**The surface energy of films that contain iron and the search for a specified value**

Which of 11 films that contain iron has a surface energy of 2.7 J/m², to within 0.1 J/m²? To answer this, candidates are calculated one after another with MACE-MPA-0 in MACE 0.3.16.

The candidates and their mean nearest-neighbour distance, as known from earlier calculations, are given in the table below.

```
candidate,crystal structure,film,mean nearest-neighbour distance (Å)
Mn2Fe3(010),Fmmm,7.8 Å,2.41
FeRh(110),CsCl type,12.8 Å,2.59
Fe3Co2Ni(100),Cmmm,5.8 Å,2.43
MnFeTe2(11-20),P-3m1,4.1 Å,2.69
FeB4(010),Pnnm,7.9 Å,1.73
FeCoB2(100),Pmn2_1,9.0 Å,1.94
MnGaFeBi(100),Pmn2_1,8.2 Å,2.57
MnFe2Ni9(0001),P-3m1,12.1 Å,2.48
FeMoSi2(001),P2_1,9.4 Å,2.37
LaFe2Ge2(100),I4/mmm,10.2 Å,2.51
LiFe6Ge4(0001),R-3m,19.2 Å,2.49
```

Since earlier results for films that contain iron show a lower surface energy mostly where the mean nearest-neighbour distance is larger, the candidates are chosen with this in view.

Starting with MnFeTe2(11-20), one obtains a surface energy of 0.1 J/m². This is too low, so a crystal with a smaller mean nearest-neighbour distance is taken next. The choice is FeCoB2(100), with a mean nearest-neighbour distance of 1.94 Å, and it gives 2.7 J/m². It is thus the crystal that was sought, and the search ends here.